For 16 crystals that contain nitrogen, the minimum direct gap is computed candidate by candidate with PBEsol+D3(BJ) in GPAW until one reaches 5.003 eV within 0.200 eV. All structures had been relaxed with PBEsol prior to these calculations. The following table lists the known mean atomic mass of each candidate.

| candidate | structure | mean atomic mass (u) |
|---|---|---|
| MgBe2N2 | P-3m1 | 14 |
| AlGaInN3 | Imm2 | 42 |
| AlN | zinc blende | 20 |
| AlGa7N8 | P3m1 | 39 |
| ZnSiN2 | Pna2_1 | 30 |
| SiC2N4 | Pn-3m | 15 |
| SiGeN2O | Cc | 29 |
| NaNO3 | R-3c | 17 |
| Al2GaN3 | P6_3mc | 28 |
| Al2GaN3 | Immm | 28 |
| Ge2N2O | Imm2 | 38 |
| Al2GaIn3N6 | P3m1 | 46 |
| Ga3AlN4 | Cm | 37 |
| GaAlN2 | Cm | 31 |
| AlGa5P4N2 | Cm | 44 |
| NaN3 | C2/m | 16 |

Among crystals that contain nitrogen, previous calculations indicate that those with a higher mean atomic mass mostly have a smaller minimum direct gap, which is used to select the next candidate. The first candidate, SiC2N4, gives a minimum direct gap of 4.218 eV. The last value lies below the target. Moving to a lower mean atomic mass, MgBe2N2 (14 u) is calculated, and 5.052 eV is obtained. As this result lies within tolerance of the target value, this crystal is the one sought.